There are 13 crystals that contain silicon to choose from. We want one with a density of 3.764 g/cm³, give or take 0.200 g/cm³. Each candidate is calculated in turn with PBE in the unnamed plane-wave code. Here are the candidates with their mean atomic mass, which is already known.

\begin{tabular}{lrr}
\hline
candidate & structure & mean atomic mass (u) \\
\hline
Si2C3 & P4/mmm & 18 \\
Si6Ge & P6/mmm & 34 \\
CdSi2 & rutile & 56 \\
Al3Pd2Si & P6/mmm & 54 \\
Si4Se3 & R-3m & 50 \\
Rb2Si2B & I4/mmm & 48 \\
SiCl & R-3m & 32 \\
HfSi7 & P-43m & 47 \\
Zr2Si2C & P-4m2 & 50 \\
WSi2 & cubic Laves & 80 \\
Si4Br3 & P-3m1 & 50 \\
SiO2 & P3\_221 & 20 \\
SiTe3 & Cu3Au type & 103 \\
\hline
\end{tabular}

Earlier results give a useful hint, at least for crystals that contain silicon. The mean atomic masses and densities mostly move together. So a candidate with a higher mean atomic mass likely has a higher density.

We start with SiCl. The result is 2.744 g/cm³. That is too low. So the next crystal should have a higher mean atomic mass. We pick HfSi7, with 47 u. It gives 3.461 g/cm³. A linear estimate points to a mean atomic mass near 53 u. The nearest remaining candidate is Al3Pd2Si, with 54 u. Its result is 3.150 g/cm³. Against expectation, Al3Pd2Si moved the value away from the target. The mean atomic mass is only part of the story. We keep looking. To bring the value up, we need a higher mean atomic mass. CdSi2 has 56 u and gives 3.818 g/cm³. The result is within the tolerance of the target value. This crystal is the answer.